## Films that contain cadmium and their ionisation energies: finding a match

We're looking among 13 films that contain cadmium for one with an ionisation energy of 6.129 eV, give or take 0.040 eV. Each candidate is calculated with LDA in SIESTA, one after the other. We took the structures as relaxed with PBEsol and then ran the calculations on them.

The table below lists the band gap for every candidate, taken from earlier calculations.

<table>
<tr><th>candidate</th><th>crystal structure</th><th>film</th><th>band gap (eV)</th></tr>
<tr><td>MgZn2CdO4(11-20)</td><td>P3m1</td><td>8.3 Å</td><td>1.23</td></tr>
<tr><td>MnZnCdTe3(010)</td><td>Imm2</td><td>8.8 Å</td><td>0.35</td></tr>
<tr><td>Cd3HgTe4(010)</td><td>Cm</td><td>9.2 Å</td><td>1.52</td></tr>
<tr><td>Cd2TeSe(11-20)</td><td>P3m1</td><td>6.7 Å</td><td>1.82</td></tr>
<tr><td>Zn2Cd3Se2S3(11-20)</td><td>R3m</td><td>8.1 Å</td><td>1.87</td></tr>
<tr><td>ZnCdO2(11-20)</td><td>P3m1</td><td>10.1 Å</td><td>0.75</td></tr>
<tr><td>ZnCd3Se2S2(010)</td><td>Cm</td><td>6.2 Å</td><td>2.13</td></tr>
<tr><td>CdCu2SiTe4(100)</td><td>I-42m</td><td>12.2 Å</td><td>0.50</td></tr>
<tr><td>ZnCdSe2(010)</td><td>Cm</td><td>4.1 Å</td><td>2.62</td></tr>
<tr><td>MgCd3Te4(11-20)</td><td>R3m</td><td>6.9 Å</td><td>1.81</td></tr>
<tr><td>ZnCdSeS(11-20)</td><td>P3m1</td><td>6.0 Å</td><td>2.23</td></tr>
<tr><td>Mg2Zn3CdO6(10-10)</td><td>P31m</td><td>5.0 Å</td><td>1.93</td></tr>
<tr><td>MgCdSe2(11-20)</td><td>P3m1</td><td>8.5 Å</td><td>2.10</td></tr>
</table>

We can lean on what is known for films that contain cadmium. There, those with a larger band gap have mostly shown a higher ionisation energy, and this guides the choice.

Let's begin with ZnCdO2(11-20). Its ionisation energy is 5.921 eV.

The result is below the target, so we pick a crystal with a larger band gap, namely MgZn2CdO4(11-20) at 1.23 eV, and get 5.732 eV.

The rule of thumb doesn't hold for MgZn2CdO4(11-20): the result got further from the target, so other things matter besides the band gap. We're under the target, so the next candidate should have a larger band gap. Mg2Zn3CdO6(10-10) has 1.93 eV, and it comes out at 5.836 eV.

Since that's too low, we look for a larger band gap. For ZnCdSe2(010) the band gap is 2.62 eV, and the result is 6.110 eV.

This result falls within the tolerance, which makes this crystal the one being looked for.